Screening crystals of space group Cm for a desired effective hole mass

This search covers 11 crystals of space group Cm. The target is an effective hole mass of 0.92 mₑ, within 0.06 mₑ, calculated with PBE in VASP 6.6.1 for one candidate at a time. From earlier calculations, the candidates have the following values of minimum direct gap.

| candidate | minimum direct gap (eV) |
|---|---|
| Al6SbAs4P | 1.401 |
| Al3Ga2Sb5 | 0.582 |
| YSc4B2N7 | 0.836 |
| HfGeSn2N4 | 1.734 |
| ZrHfSiGeO8 | 3.807 |
| NaZr2HO5 | 3.284 |
| YAlGa4N6 | 2.111 |
| Al2Ga4As3P3 | 0.976 |
| AlGa7As5P3 | 0.743 |
| Ge2Sn2Te3S | 0.496 |
| Al2Ga5InAs8 | 0.188 |

Previous calculations on crystals of space group Cm show a tendency for the effective hole mass to be larger when the minimum direct gap is larger, and this informs the selection.

The search begins with Al2Ga5InAs8. Its effective hole mass is calculated as 0.08 mₑ.

The result falls short of the target, so the search turns to a larger minimum direct gap. With YSc4B2N7, whose minimum direct gap is 0.836 eV, the value is 0.90 mₑ.

With the target at 0.92 mₑ, this result is close enough, and the search concludes with this crystal.